**Crystals that contain oxygen: search for a crystal with the required density**

The task was to find which of 11 crystals that contain oxygen has a density of 6.597 g/cm³, within 0.200 g/cm³. The density was calculated for one candidate at a time with rev-vdW-DF2 in VASP 6.6.1.

The candidates and their known mean atomic mass were as follows.

\begin{tabular}{lr}
\hline
candidate & mean atomic mass (u) \\
\hline
ZnO (wurtzite) & 40.7 \\
FeH2O2 (P-3m1) & 18.0 \\
TiO2 (P4\_2/mnm) & 26.6 \\
HgO (P6/mmm) & 108.3 \\
TiO (P4/mmm) & 31.9 \\
KNbO3 (cubic perovskite) & 36.0 \\
SnO2 (rutile) & 50.2 \\
RhO2 (fluorite) & 45.0 \\
V2O5 (Pmmn) & 26.0 \\
Ag2O (Pn-3m) & 77.2 \\
As2O3 (Fd-3m) & 39.6 \\
\hline
\end{tabular}

For crystals that contain oxygen, earlier results indicated that the density was mostly higher where the mean atomic mass was higher. The search made use of this.

A first calculation for TiO returned 3.281 g/cm³. Since the value fell short of the target, Ag2O was chosen for its higher mean atomic mass of 77.2 u. The result was 7.150 g/cm³. Since the value exceeded the target, SnO2 was chosen for its lower mean atomic mass of 50.2 u. The result was 6.733 g/cm³. The requirement was met, and no further crystals were examined.